Target: a density of 4.19 g/cm³, within 0.08 g/cm³. Candidates: 14 crystals that contain antimony. Method: PBE+D3(BJ) in CP2K 2026.2, one candidate per run. For each candidate, the known mean atomic mass is given below.

| candidate | mean atomic mass (u) |
|---|---|
| Ga3InSb4 (Amm2) | 101.4 |
| AlB3Sb4 (P-6m2) | 68.3 |
| BiSb3Te4Se2 (Cm) | 124.3 |
| BiSb3Te6 (R-3m) | 134.0 |
| GaIn2Sb3 (I-4m2) | 110.8 |
| In5SbAs2P2 (R3m) | 90.8 |
| GaIn2Sb3 (P3m1) | 110.8 |
| GaAlSb2 (R3m) | 85.1 |
| AlGaSbP (P3m1) | 62.4 |
| Al2Ga2InSb5 (Imm2) | 91.7 |
| Sb2TeS2 (I4/mmm) | 87.0 |
| Sb4Te3S3 (P2/m) | 96.6 |
| Ga5SbAs3P (Cm) | 72.6 |
| Sr4BiSb (Cmcm) | 113.5 |

For crystals that contain antimony, mean atomic mass and density mostly rise together in earlier results. A higher mean atomic mass therefore suggests a higher density. First, Sb2TeS2: the density is 5.73 g/cm³. Since the value is too high, we try AlGaSbP. Its mean atomic mass of 62.4 u is lower. The result is 4.21 g/cm³. This is the crystal sought. In total, two runs were made.